Finding a target longitudinal speed of sound among crystals of two elements

Using RPBE in SIESTA 5.4.2, we calculate the longitudinal speed of sound of 12 crystals of two elements one at a time until one reaches 4.4 km/s, within 0.2 km/s. The table lists the volume per atom of every candidate, taken from earlier calculations.

```
candidate    structure  volume per atom (Å³)
HgTe       zinc blende                  36.7
TiC        zinc blende                  13.5
MgTe       zinc blende                  35.9
MgCd3            P-6m2                  23.1
CoAg           WC type                  15.3
HfAs         rock salt                  20.7
HfN           wurtzite                  15.1
CdTe       zinc blende                  38.5
SiO2            P3_121                  13.1
CdS        zinc blende                  27.4
SiO2            rutile                   8.2
HfN          NiAs type                  12.5
```

Earlier results on crystals of two elements point to a trend: where the volume per atom is larger, the longitudinal speed of sound is mostly lower. This trend guides the choice.

First we calculate CdTe, which gives a longitudinal speed of sound of 2.9 km/s.

The value is too low. Next comes MgTe, whose volume per atom of 35.9 Å³ is smaller, and it gives 3.9 km/s.

That is too low, so we turn to a crystal with a smaller volume per atom: CdS, with 27.4 Å³. It gives 3.9 km/s.

The result falls short, so we pick HfAs, whose volume per atom is smaller at 20.7 Å³. We obtain 4.4 km/s.

So this is the crystal we want. The search takes four runs in total.